At which pressure does the volume per atom of HfTiO4 (P-4m2) reach 10.17 Å³, within 0.03 Å³? Calculations with r2SCAN in GPAW 26.7.0 answer this. The choice of setting is restricted to 0, 3, 6 and 12 GPa.

The first run, at 0 GPa, gives 10.46 Å³.

So far the value is too high, and pressure lowers the volume per atom. This points to 3 GPa, which gives 10.30 Å³.

The last two runs, joined by a straight line, reach the target at about 5.4 GPa. The run at 6 GPa, the nearest setting, yields 10.15 Å³.

This meets the target within the tolerance, and no further runs are needed.